# The biaxial strain in the (0001) plane at which GaInAsP (R3m) reaches a target volume per atom

We ask at which biaxial strain in the (0001) plane the volume per atom of GaInAsP (R3m) reaches 24.69 Å³, within 0.05 Å³. We answer this with GFN1-xTB calculations in tblite. Calculations are available only at -1.5, -0.75, 0, +0.75 and +1.5 %.

The first run, at 0 %, gives 24.43 Å³.

The current result is too low. It is known that stretching a crystal usually gives it more volume. This points to +0.75 %, which yields 24.67 Å³. At +0.75 %, we obtain 24.67 Å³. This satisfies the target of 24.69 Å³.